We want to find the biaxial strain in its plane at which Mo3Se5S (single layer) has a band gap of 1.41 eV, give or take 0.01 eV. To find it, we run PW91 calculations in Quantum ESPRESSO. The available settings are limited to -0.75, 0, +0.75 and +1.5 %.

The first calculation is done at +1.5 %. It comes out at 1.34 eV.

The first run already used a setting at one end of the range, and its result came out too low. That leaves only the settings on one side, so the next run uses 0 %, which gives 1.48 eV.

From a straight line through the previous two runs, the estimate is about +0.75 %. The next run is at +0.75 %, as near to it as we can get, giving 1.41 eV.

This is close enough to the target, and no further runs are needed.

The table below lists all the runs described above, in the order in which they were made.

| strain (%) | band gap (eV) |
|---|---|
| 1.5 | 1.34 |
| 0 | 1.48 |
| 0.75 | 1.41 |